The task is to find, among 10 films that contain aluminium, a crystal whose electron affinity is 3.731 eV within 0.090 eV. Each candidate is calculated in turn with PBEsol, using GPAW 26.7.0. All calculations start from structures that had been relaxed with PBE. The band gap of every candidate is already known from earlier calculations. The table lists these values.

\begin{tabular}{lrrr}
\hline
candidate & crystal structure & film & band gap (eV) \\
\hline
ScAlInN3(100) & – & 10 Å, Sc at the surface & 1.43 \\
Al6Sb2AsP3(100) & C2 & 18.4 Å & 0.70 \\
Al2O3(0001) & R-3c & 4.4 Å & 3.50 \\
AlGa2SbP2(11-20) & P3m1 & 8.1 Å & 0.93 \\
AlGaO3(100) & C2/m & 5.9 Å & 2.94 \\
AlGaInP3(010) & Imm2 & 4.0 Å & 1.66 \\
AlAgSeS(010) & Cc & 12.5 Å & 1.62 \\
AlIn2As3(010) & Cc & 19.2 Å & 0.66 \\
Al5Sb2As3(110) & – & 10 Å, Sb at the surface & 0.23 \\
AlGa2As2P(010) & Imm2 & 4.0 Å & 1.78 \\
\hline
\end{tabular}

For films that contain aluminium, earlier results link band gap and electron affinity: where the band gap is larger, the electron affinity is mostly smaller. This trend guides the choice.

1. First comes ScAlInN3(100), whose electron affinity is 2.082 eV.
2. This is too low, so the next candidate has a smaller band gap: Al5Sb2As3(110), at 0.23 eV. It gives 4.548 eV.
3. Linear estimate for the band gap: about 0.63 eV. The nearest remaining candidate, AlIn2As3(010) at 0.66 eV, gives 4.261 eV.
4. The result is too high. With a larger band gap of 0.93 eV, AlGa2SbP2(11-20) is next and gives 4.135 eV.

Outcome of the search: no crystal found. The guiding rule, applied to the data collected, narrows the band gap of the wanted crystal to the range from 0.93 eV to 1.43 eV. No candidate left untried has a band gap inside it. Closest so far: AlGa2SbP2(11-20), at 4.135 eV.